## Target lattice parameter a for TiSe5 (Cmcm): search over pressure

The aim is to find the pressure at which TiSe5 (Cmcm) has a lattice parameter a of 3.545 Å, to within 0.001 Å. Calculations use r2SCAN+D3(BJ) in GPAW 26.7.0. We can run the calculation at 0, 0.5, 1 and 1.5 GPa, but not at any other setting.

A first run at 0 GPa yields 3.561 Å. So far the result is too high. It is known that pressure usually shortens the lattice parameters. This points to 0.5 GPa as the next setting, which yields 3.553 Å. The straight line through the last two results meets the target at roughly 1.00 GPa. Running at the nearest setting, 1 GPa, gives 3.545 Å. The result is close enough to 3.545 Å, and no further runs are needed.